The task was to identify, among 10 films with (11-20) faces, a crystal with a surface energy of 2.62 J/m² ± 0.08 J/m². I calculated candidates one by one using r2SCAN in the unnamed plane-wave code. The table below gives the mean nearest-neighbour distance of each candidate, taken from earlier calculations.

| candidate | crystal structure | film | mean nearest-neighbour distance (Å) |
|---|---|---|---|
| Hf2CN4(11-20) | P-3m1 | 3.5 Å | 1.660 |
| GaAlP2(11-20) | P3m1 | 5.7 Å | 2.326 |
| WN2(11-20) | P-6m2 | 4.3 Å | 1.552 |
| YTaC2(11-20) | R-3m | 6.5 Å | 2.136 |
| ZnAlPS(11-20) | R3m | 5.7 Å | 2.281 |
| ZrHf(11-20) | WC type | 9.5 Å | 3.040 |
| In5Sb2P3(11-20) | R3m | 6.5 Å | 2.625 |
| Al4Sb3As(11-20) | R3m | 4.3 Å | 2.530 |
| VMoN2(11-20) | P-6m2 | 6.9 Å | 2.013 |
| GaAlAs2(11-20) | P3m1 | 12.0 Å | 2.429 |

Among films with (11-20) faces, earlier results indicate that a larger mean nearest-neighbour distance usually comes with a lower surface energy. This tells me which candidate to try.

1. My first calculation was for Al4Sb3As(11-20). It gave 0.53 J/m².
2. The result is below the target. Next came WN2(11-20), with a smaller mean nearest-neighbour distance of 1.552 Å, which gave 3.72 J/m².
3. By a linear estimate from the last two results, the target corresponds to a mean nearest-neighbour distance near 1.889 Å. The closest candidate left is VMoN2(11-20), at 2.013 Å. It gave 2.63 J/m².

That matches the target of 2.62 J/m² within the tolerance, so this is the crystal I was after.